Finding a crystal with a chosen formation energy among crystals of space group I4/mcm

Here we have 10 crystals of space group I4/mcm, and we look for one with a formation energy of -2.3506 eV/atom, within 0.1000 eV/atom. The formation energy is calculated for one candidate at a time with SevenNet-l3i5 in SevenNet 0.13.0. From earlier calculations we already know the volume per atom of each candidate. Here they are:

| candidate | volume per atom (Å³) |
|---|---|
| Ba3SiO5 | 17.34 |
| WP2 | 14.64 |
| In2Ni | 18.68 |
| WAs2 | 16.96 |
| W2B | 12.49 |
| WSb2 | 21.37 |
| SrZrO3 | 14.39 |
| CaTiO3 | 11.51 |
| ScGaO3 | 10.56 |
| CaOsO3 | 11.91 |

Earlier results tell us something useful about crystals of space group I4/mcm: when the volume per atom is larger, the formation energy is mostly higher as well. This guides which candidate we pick.

We begin with CaOsO3, and the result is -1.6880 eV/atom.

Since the result is too high, the next candidate should have a smaller volume per atom. We take ScGaO3 (10.56 Å³) and get -2.3653 eV/atom.

This crystal meets the target of -2.3506 eV/atom, so no more candidates need to be checked. In total the search took two runs.